For Co2NiPd (R-3m), the biaxial strain in the (0001) plane is sought at which the density equals 10.10 g/cm³ to within 0.02 g/cm³. The runs use PBEsol in the unnamed plane-wave code. Calculations can be done at -3, -2, -1 and 0 % and at no other setting.

The first value, obtained at -3 %, is 10.53 g/cm³. It is known that stretching a crystal usually lowers its density. With the current value too high, the search continues at -1 %, which yields 10.25 g/cm³. A straight line through the last two runs reaches the target at about +0.1 %. The nearest setting available is 0 %, which gives 10.11 g/cm³. This is within the tolerance, and the search ends.